Goal: the pressure at which the density of CoPt3Si3Ge (Pm) reaches 11.39 g/cm³, within 0.02 g/cm³. Calculations with PBE in VASP answer this. Only the settings 0, 2, 4 and 8 GPa are available for runs.

We start at 8 GPa and obtain 11.75 g/cm³. It is known that pressure raises the density. With the value too high, the next setting is 2 GPa, and it gives 11.40 g/cm³. This is within tolerance of the target, so the search ends.